Target: a minimum direct gap of 2.16 eV, within 0.10 eV, among 16 crystals of three elements. Calculations run one candidate at a time, with PBEsol in CP2K. Before these runs, all structures were relaxed using LDA.

For guidance, the known mean atomic mass of all candidates:

| candidate | mean atomic mass (u) |
|---|---|
| AlInO3 (C2/m) | 37.96 |
| ScNbO4 (P-4m2) | 33.64 |
| Li8TiO6 (P6_3cm) | 13.29 |
| Zr2HfO6 (Immm) | 50.77 |
| MgSnO3 (R-3) | 38.20 |
| MgZnSe2 (P6_3mc) | 61.91 |
| LaNbO4 (P-4m2) | 49.30 |
| Li8SnO6 (P6_3cm) | 18.01 |
| MgZn2S3 (Cc) | 41.87 |
| TiWO5 (I4mm) | 44.53 |
| ZrTiO4 (Pmmn) | 33.85 |
| Si2GeN4 (Pm) | 26.40 |
| Ga2AsP (P3m1) | 61.34 |
| AlGaO3 (C2/m) | 28.94 |
| LiAgS (Cmcm) | 48.96 |
| Al3As2P (I-4m2) | 43.63 |

Earlier results for crystals of three elements show that those with a higher mean atomic mass mostly have a smaller minimum direct gap. This guides the choice.

The first candidate is LaNbO4. Its minimum direct gap comes out as 1.90 eV. Since the value is too low, TiWO5 is tried next for its lower mean atomic mass of 44.53 u. It gives 0.63 eV. Against the rule of thumb, TiWO5 moved the result away from the target. So the mean atomic mass is not the only factor. Searching on. To raise the result, the next crystal has a lower mean atomic mass: Si2GeN4, at 26.40 u. Its calculation gives 4.07 eV. A straight line through the last two results puts the target at a mean atomic mass of about 36.47 u. Of those left, AlInO3 comes nearest (37.96 u) and gives 2.17 eV. Close enough to 2.16 eV, so this crystal is the one looked for.